## Selection from films that contain nitrogen by electron affinity

To identify which of 9 films that contain nitrogen has an electron affinity of 4.6 eV, within 0.1 eV, candidates are calculated singly with PBE+D4 in CP2K. All structures were relaxed with PBE before these calculations. Values of band gap for all candidates are available from previous calculations:

| candidate | crystal structure | film | band gap (eV) |
|---|---|---|---|
| AlGaPN(11-20) | R3m | 3.5 Å | 0.7 |
| Al3AsN2(100) | – | 10 Å, As at the surface | 1.3 |
| AlIn2N3(100) | Cmc2_1 | 15.4 Å | 0.8 |
| Al9As2PN6(100) | – | 10 Å, P at the surface | 1.3 |
| Al9SbAs2N6(100) | – | 10 Å, Sb at the surface | 1.3 |
| InN(110) | zinc blende | 5.3 Å | 0.6 |
| Al8SbAs4P2N(11-20) | – | 8 Å, N at the surface | 1.2 |
| AlN(110) | rock salt | 10.1 Å | 1.1 |
| GaBPN(11-20) | R3m | 8.0 Å | 0.9 |

The choice of candidates follows a trend seen in earlier results for films that contain nitrogen, where a larger band gap mostly goes with a smaller electron affinity.

First, AlN(110) is calculated. Its electron affinity is 3.6 eV. Since the value falls short of the target, a crystal with a smaller band gap is chosen next. This is InN(110), at 0.6 eV, which gives 4.6 eV. The result agrees with the target of 4.6 eV within the tolerance. The search ends with this crystal.